### Control of lattice parameter c in CuCSN (R3m) by share of Cu replaced by Ag

For CuCSN (R3m), the share of Cu replaced by Ag is sought at which the lattice parameter c equals 16.69 Å to within 0.05 Å. Each run uses HSE06 in the unnamed plane-wave code. The available settings are limited to 0, 33.3, 66.7 and 100 %.

The search begins at 0 %, with a result of 16.42 Å.

The first run sat at the limit of the available settings and fell short of the target. The next run, with 33.3 %, gives 16.69 Å.

This meets the target of 16.69 Å within the tolerance, and no further runs are needed.